Target: a density of states near the Fermi level of 0.85 states/eV per atom, within 0.03 states/eV per atom, among 17 crystals that contain iron. Each candidate is calculated in turn with PBE in VASP. All geometries come from an earlier relaxation with PBEsol.

For guidance, the table gives the already known mean atomic mass of every candidate.

```
candidate,structure,mean atomic mass (u)
Fe3Cu3Se4,Cm,67.41
BaFeSn2O6,P4/mmm,52.66
MnFe4Co3,P4/mmm,56.89
FeCuH4,Cmmm,20.57
KFe2As2,I4/mmm,60.13
FeCoNiPt,Pmmm,92.14
Fe2CoPt2Ir3,Pmm2,142.18
MnFe3Pd2Pt2,Pmmm,103.18
TiFe2BiO6,R3,46.45
FeCo2Ni,Pmmm,58.10
FeRh,CsCl type,79.38
TiFe,CsCl type,51.86
Fe7Pt,Cmmm,73.25
FeCoSi4,R-3m,37.85
Fe2N3,P-3m1,30.74
FeB,Pnma,33.33
MnFe4Ni5,P2/m,57.18
```

Among crystals that contain iron, a higher mean atomic mass has mostly gone with a higher density of states near the Fermi level in earlier results, and the search uses this as a guide. Run 1: FeCo2Ni, with 1.10 states/eV per atom. Too high. Moving to a lower mean atomic mass, the next candidate is Fe2N3 (30.74 u), which gives 0.41 states/eV per atom. The next choice follows a straight line through the last two results, which reaches the target at a mean atomic mass near 48.19 u. Nearest remaining is TiFe2BiO6 (46.45 u), with 0.74 states/eV per atom. Drawing a straight line through the last two points places the target near a mean atomic mass of 51.69 u. TiFe (51.86 u) is nearest among those left and gives 0.30 states/eV per atom. Against expectation, TiFe lands further from the target. Mean atomic mass alone does not decide the outcome, and the search goes on. Next, MnFe4Ni5, picked for its higher mean atomic mass of 57.18 u because the last value was too low. It returns 0.84 states/eV per atom. That matches the target of 0.85 states/eV per atom, and the search ends after five runs.